**Finding the biaxial strain in the (001) plane that gives CoMoSi (half-Heusler) a target mean nearest-neighbour distance**

For CoMoSi (half-Heusler), the biaxial strain in the (001) plane is varied until the mean nearest-neighbour distance reaches 2.3730 Å within 0.0010 Å. Each run is a PBEsol calculation in GPAW. The data set covers -3, -2, -1 and 0 % and no intermediate settings.

A first calculation at 0 % yields 2.3802 Å. The value so far is too high. Since stretching a crystal usually moves its atoms apart, the next run uses −2 %, which gives 2.3651 Å. Following a straight line through the last two points, the target should be reached near −1.0 %. At −1 %, the closest available setting, the result is 2.3723 Å. With the target of 2.3730 Å met within the tolerance, the search ends.